Target: a density of 8.73 g/cm³ for LuYN2 (P-3m1), within 0.03 g/cm³. Setting varied: biaxial strain in the (0001) plane. Each run is calculated with r2SCAN in VASP 6.6.1. Runs are available only at the following settings: -1.2, 0, +1.2 and +2.4 %.

At 0 %, the first run yields 8.64 g/cm³. It is known that stretching a crystal usually lowers its density. As the value so far is too low, -1.2 % is the appropriate next setting. It yields 8.80 g/cm³. Between -1.2 % and 0 % the result passes the target of 8.73 g/cm³, but both values stay outside the tolerance and no further setting is available. The best result is 8.80 g/cm³, at -1.2 %. A straight line through the two results reaches the target at about -0.7 %.